### Matching a wanted ionisation energy among films with (010) faces

Our goal is a crystal with an ionisation energy of 5.402 eV, within 0.100 eV, among 13 films with (010) faces. With HSE06 in the unnamed plane-wave code, we calculate one candidate at a time until we find one. All calculations start from structures that were relaxed with r2SCAN in a previous step. Earlier calculations already give the band gap for each candidate, as listed in the following table.

```
candidate       crystal structure    film  band gap (eV)
NbVO5(010)                     Cm   5.5 Å           3.31
Ga4CdBi4S(010)                R3m   6.6 Å           0.69
BaTiAg2S4(010)               I222  10.5 Å           1.75
Cu2GeS3(010)                 Imm2  16.5 Å           0.71
In3BiS6(010)               P2_1/m   7.7 Å           2.18
Ba3IrO6(010)                 C2/m  12.0 Å           1.67
LiCoF4(010)                P2_1/c   9.6 Å           3.66
RuPSe(010)                 P2_1/c  11.8 Å           0.44
FeAsSe(010)                P2_1/c  14.5 Å           0.36
Nb2Cu3O8(010)                 P-1  14.4 Å           0.54
GaIn3P4(010)                   Cm  10.2 Å           1.73
La3LuO6(010)                   Cm   7.7 Å           3.85
ZnHg2Te3(010)                Imm2  13.3 Å           1.34
```

Earlier results for films with (010) faces show that those with a larger band gap mostly have a higher ionisation energy, and we use this to guide the choice of candidates.

1. We start with Ga4CdBi4S(010), whose ionisation energy comes out as 4.645 eV.
2. Since we are below the target, the next candidate should have a larger band gap. We choose ZnHg2Te3(010), whose band gap is 1.34 eV, and get 5.396 eV.

The search among the crystals is complete, since this one meets the target of 5.402 eV.